We determine at what strain along [001] under uniaxial stress the uniaxial stress of BaSrHfTiO6 (Pmmm) comes to -2.0 GPa within a tolerance of 0.4 GPa. The calculations are carried out with PBE in GPAW 26.7.0. Within the present set of calculations, the setting can take only the values -1.5, -0.75, +0.75 and +1.5 %, and values in between are not accessible.

At +1.5 %, the starting point of the search, the result is 3.7 GPa.

As the current result is too high and more stretching needs more tensile stress, the search continues on the side this indicates, with -0.75 %. That run gives -1.9 GPa. With -1.9 GPa at -0.75 %, the target of -2.0 GPa is met, and the search ends after two runs.